We want the pressure that brings the density of CoSi2 (fluorite) to 5.39 g/cm³. A deviation of up to 0.01 g/cm³ is accepted. The runs use PBEsol, in Quantum ESPRESSO 7.5. Runs are only possible at 0, 3, 6 and 12 GPa.

At 3 GPa, the starting point, the value is 5.18 g/cm³. The current value is too low. It is known that pressure raises the density. This points towards 6 GPa, which gives 5.26 g/cm³. From the last two runs, a linear estimate gives roughly 10.9 GPa. The closest setting we can use is 12 GPa. There the value is 5.39 g/cm³. The target is met, so the search finishes.